Density across crystals of space group Amm2: search for a target value

Among 10 crystals of space group Amm2, we look for a density of 4.979 g/cm³, to within 0.200 g/cm³, running rev-vdW-DF2 in VASP for one candidate after another. The table below lists the mean atomic mass of each candidate, which is already known.

| candidate | mean atomic mass (u) |
|---|---|
| CrTeO6 | 34.45 |
| CrWO6 | 41.48 |
| Ti2I3Cl3 | 72.85 |
| K2ICl | 60.14 |
| BaSn2PbO6 | 67.79 |
| MgSn3O4 | 55.55 |
| B2PN | 16.65 |
| Ba3PbO4 | 85.40 |
| CdPb5Se2S4 | 119.55 |
| MoSiBr4N2 | 58.96 |

Earlier results for crystals of space group Amm2 show that those with a higher mean atomic mass mostly have a higher density. This guides the choice. A first calculation, for BaSn2PbO6, returns 7.928 g/cm³. Too high. Turning to a lower mean atomic mass, the next candidate is CrTeO6 (34.45 u), which gives 4.268 g/cm³. Linear estimate: a mean atomic mass near 40.93 u. The closest remaining candidate is CrWO6 at 41.48 u, which yields 5.072 g/cm³. This crystal is the one sought, matching 4.979 g/cm³. The search ends after three runs.